Calculations with GFN1-xTB in tblite are used to find the pressure at which the lattice parameter a of WSe2 (P6_3/mmc) comes to 3.2637 Å, to within 0.0040 Å. Calculations are available only at 0, 1.5, 3 and 6 GPa.

At 0 GPa, the starting point, the calculation gives 3.2830 Å. Pressure usually shortens the lattice parameters, as is known. As the value so far is too high, the search continues with 1.5 GPa, which produces 3.2630 Å. The value is thus close enough to the target of 3.2637 Å, and the search concludes. If interpolated between the runs, a value of exactly 3.2637 Å is obtained at approximately 1.45 GPa.